We are given 8 crystals of space group Cm and wish to find one whose effective electron mass lies within 0.01 mₑ of 0.07 mₑ. The effective electron mass is computed for a single candidate at a time, with rSCAN in GPAW. Before these calculations were made, each structure was relaxed using PBEsol. The table below gives the band gap of each candidate, taken from earlier calculations.

| candidate | band gap (eV) |
|---|---|
| Ba3HfAl2O8 | 3.23 |
| Al3InB2P6 | 0.60 |
| NaLiSi4N6 | 5.21 |
| Ga4SbAs2P | 0.40 |
| Al4GaInN6 | 2.87 |
| YAl4GaN6 | 3.33 |
| KPH2SO3 | 5.27 |
| Al3GaInBP6 | 0.70 |

Previous results for crystals of space group Cm suggest that a larger band gap generally accompanies a larger effective electron mass. The choice of candidate is guided by this. We begin with Al3InB2P6, and its effective electron mass is found to be 0.35 mₑ. Too high, so a smaller band gap is wanted. We take Ga4SbAs2P (0.40 eV), which yields 0.07 mₑ. This is the crystal that meets the target of 0.07 mₑ, and we stop after two runs.